Task: find which of 8 sheets that contain selenium has an ionisation energy of 5.764 eV, within 0.030 eV. Ionisation energy calculated one candidate at a time with PW91 in GPAW 26.7.0. From earlier calculations, band gap is already available for each candidate:

```
candidate	band gap (eV)
ZrHf2Se3S3	0.9
MoSe2	1.4
TiSeS	0.6
PtSe2	1.3
ZrSe2	0.5
W3MoSe8	1.5
WSe2	1.5
ZrHf2Se6	0.6
```

For sheets that contain selenium, earlier results give a trend: where the band gap is larger, the ionisation energy is mostly lower. The choice of candidates follows this.

1. WSe2 first. Result 5.166 eV.
2. To bring the result up, ZrHf2Se3S3 is calculated next, with a smaller band gap of 0.9 eV. It gives 6.017 eV.
3. Above target. The next candidate, PtSe2, has a larger band gap of 1.3 eV and returns 5.773 eV.

Accepted as the crystal looked for. Total: three runs.